Which of 12 phosphorus-doped crystals has a change in volume per atom of 3.90 %, within 0.20 %? We answer this by calculating one candidate at a time with PBEsol in the unnamed plane-wave code. We begin from values obtained in earlier calculations. The distance to the site's neighbours of each candidate is shown below.

| candidate | crystal structure | defect | mean distance to neighbours (Å) |
|---|---|---|---|
| CdHClO | P6_3mc | P-doped, cell of 32 atoms | 1.42 |
| CsCuC2 | P4_2/mmc | P-doped, cell of 32 atoms | 1.63 |
| BeCd3S4 | P-43m | P-doped, cell of 32 atoms | 2.15 |
| Zn6TeSe3S2 | P2 | P-doped, cell of 24 atoms | 2.33 |
| MgMoO4 | C2/m | P-doped, cell of 48 atoms | 2.23 |
| CuAsS | Pnma | P-doped, cell of 48 atoms | 2.29 |
| InAgSe2 | I-42d | P-doped, cell of 40 atoms | 2.44 |
| MgCdHgTe3 | P3m1 | P-doped, cell of 48 atoms | 2.47 |
| Ge7SnC4 | Cm | P-doped, cell of 36 atoms | 1.95 |
| Na2In3AgS6 | C2/m | P-doped, cell of 36 atoms | 2.71 |
| Ca4In4SbAs3 | R3m | P-doped, cell of 48 atoms | 2.93 |
| K2PtC2 | P-3m1 | P-doped, cell of 30 atoms | 1.59 |

To guide the choice, we rely on a trend seen in earlier results for phosphorus-doped crystals: where the distance to the site's neighbours is larger, the change in volume per atom is mostly smaller.

We start with P-doped InAgSe2 and obtain a change in volume per atom of −0.90 %.

The value falls short of the target. A candidate with a smaller distance to the site's neighbours is P-doped K2PtC2 (1.59 Å), and its result is 3.86 %.

This value matches the target of 3.90 %, so the crystal is the one sought, and we stop here.